# Sb2Se3 (Pnma): finding the biaxial strain in the (010) plane that gives a target band gap

To find the biaxial strain in the (010) plane at which Sb2Se3 (Pnma) has a band gap of 0.752 eV, within 0.007 eV, a series of optB88-vdW calculations was run in VASP 6.6.1. The geometries of the crystals come from an earlier relaxation with HSE06+D3. Runs can be performed at -3, -2, -1 and 0 %, and at no settings in between.

Starting from 0 %, the first result is 0.894 eV.

The opening run sat at one end of the available settings, and the value it produced was too high. The remaining candidates all lie on one side, so -2 % comes next. Its result is 0.808 eV.

A linear estimate from the last two results places the target near -3.3 %, so the next run is at -3 %, the closest available setting. It yields 0.752 eV.

The result lies within the tolerance, and the search is complete after three runs.